Screening films with (010) faces that contain sulfur for a given ionisation energy

Which of 10 films with (010) faces that contain sulfur has an ionisation energy of 5.154 eV, within 0.050 eV? The ionisation energy is calculated with PBEsol in GPAW 26.7.0, one candidate at a time. Previously calculated band gap per candidate:

| candidate | crystal structure | film | band gap (eV) |
|---|---|---|---|
| Ge5Te4S(010) | Cm | 4.1 Å | 0.5 |
| ZnCd3Se3S(010) | Cm | 4.2 Å | 2.3 |
| Pb3C3S2O7(010) | – | 8 Å, S at the surface | 2.2 |
| PdSeS(010) | Pca2_1 | 5.9 Å | 0.8 |
| Sb4Te3S3(010) | Cm | 8.2 Å | 0.9 |
| Ag2GeS3(010) | Cmc2_1 | 6.9 Å | 1.2 |
| AlGa2InS6(010) | Cm | 7.4 Å | 0.7 |
| Cd4Se3S(010) | Cm | 8.5 Å | 1.6 |
| Ge3Sn2Te3S2(010) | Cm | 4.1 Å | 1.0 |
| BiSbTe2S(010) | Cm | 8.4 Å | 0.5 |

Past results for films with (010) faces that contain sulfur: where the band gap is larger, the ionisation energy is mostly higher too. Choosing candidates on that basis.

Began with Ge3Sn2Te3S2(010) and got 4.806 eV.

That is below the target. Moved to a larger band gap with Cd4Se3S(010), at 1.6 eV. Result: 5.885 eV.

A straight line through the last two results puts the target at a band gap of about 1.2 eV. Nearest of those left is Ag2GeS3(010), at 1.2 eV, and it gives 5.702 eV.

Stopping the search here. Judging by the results and the rule behind the search, the wanted band gap should lie between 1.0 eV and 1.2 eV, and there is no untried candidate in that range. Closest so far is Ge3Sn2Te3S2(010) at 4.806 eV, against a target of 5.154 eV.